Matching a wanted Fermi velocity among crystals that contain molybdenum

The search covers 10 crystals that contain molybdenum. The goal is a Fermi velocity of 6.3 ×10⁵ m/s, within 0.2 ×10⁵ m/s. One by one, candidates get an LDA calculation in ABINIT.

Past calculations have worked out the mean nearest-neighbour distance for each of these crystals. The table below collects them.

| candidate | structure | mean nearest-neighbour distance (Å) |
|---|---|---|
| MoC | WC type | 2.17 |
| TaNbMo2 | P4/mmm | 2.75 |
| HfMoC2 | P-3m1 | 2.23 |
| NbWMo2 | Heusler | 2.73 |
| TaNbMo2 | Heusler | 2.75 |
| TiMoN2 | P-6m2 | 2.12 |
| ZrMoN2 | P-6m2 | 2.17 |
| MoP | WC type | 2.43 |
| TiNbMo2 | Heusler | 2.72 |
| AlMo | Cmmm | 2.66 |

Among crystals that contain molybdenum, a larger mean nearest-neighbour distance mostly goes with a higher Fermi velocity, according to earlier results. The search uses this to pick the next candidate.

The first candidate is TaNbMo2 (Heusler). Its Fermi velocity comes out at 8.3 ×10⁵ m/s.

To bring the value down, we need a smaller mean nearest-neighbour distance. MoP has 2.43 Å and gives 6.4 ×10⁵ m/s.

That matches the target of 6.3 ×10⁵ m/s. The search ends here, after two runs.